# Biaxial strain in the (001) plane as a control parameter for the in-plane stress of K2NaMnF6 (I4/mmm)

The in-plane stress of K2NaMnF6 (I4/mmm) was calculated with GPAW at the PBE level for several values of the biaxial strain in the (001) plane, until a value of 0.9 GPa was reached within 0.2 GPa. The available settings are restricted to -2.4, -1.2, +1.2 and +2.4 %.

A value of -1.2 GPa resulted from the initial run at -1.2 %. The value obtained so far was too low. Since more stretching needs more tensile stress, the search moved to +1.2 %, which gave 1.0 GPa. The target of 0.9 GPa is thus met within the tolerance, and the search was concluded after two runs.